Question: at what biaxial strain in the (001) plane is the band gap of HfPt2SnSe8 (P2/m) equal to 0.595 eV, within 0.009 eV? Method: r2SCAN+rVV10 calculations with VASP. The choice is limited to -1.5, -0.75, 0, +0.75 and +1.5 %, the only settings at which runs can be made.

At 0 %, the first result is 0.485 eV. The value is too low. With only one run we cannot yet tell which direction raises it, so a second run follows at +0.75 %: 0.396 eV. A linear estimate from the last two runs points to about -0.93 %, so we run at -0.75 %, the closest setting, and get 0.576 eV.

Right direction, but not far enough. The next run, at -1.5 %, gives 0.599 eV. The result is within the tolerance, so no more runs are needed. The search took four runs. Between the runs, exactly 0.595 eV would lie at about -1.370 %, by interpolation.